The task is to find, among 10 crystals of space group R3m, a crystal with a heat capacity at 300 K of 21.1 J/(K·mol of atoms), to within 0.1 J/(K·mol of atoms), calculating one candidate at a time with PBEsol in VASP 6.6.1.

Earlier calculations provide the volume per atom for all of the candidates, collected in this table:

\begin{tabular}{lr}
\hline
candidate & volume per atom (Å³) \\
\hline
MgCdSe2 & 27.174 \\
Al4AsP3 & 21.058 \\
Al2SbAs & 26.051 \\
Al3InSb4 & 30.598 \\
ZnHgTeS & 26.522 \\
Ga2SbAs & 25.649 \\
ZnCdSe2 & 25.236 \\
In2SbAs & 31.394 \\
GaBAs2 & 17.990 \\
B2SbAs & 15.793 \\
\hline
\end{tabular}

We lean on earlier results for crystals of space group R3m here, which show that those with a larger volume per atom mostly also have a higher heat capacity at 300 K.

The first candidate is Al3InSb4, with a heat capacity at 300 K of 23.2 J/(K·mol of atoms). The value lies above the target. A crystal with a smaller volume per atom should help, so ZnCdSe2 (25.236 Å³) is next, giving 24.0 J/(K·mol of atoms). The rule of thumb let us down with ZnCdSe2, whose result moved away from the target. The volume per atom is only part of the picture, and we continue. We're above the target, so we pick GaBAs2, whose volume per atom of 17.990 Å³ is smaller. That gives 21.2 J/(K·mol of atoms). That settles it: this crystal is the one we were looking for.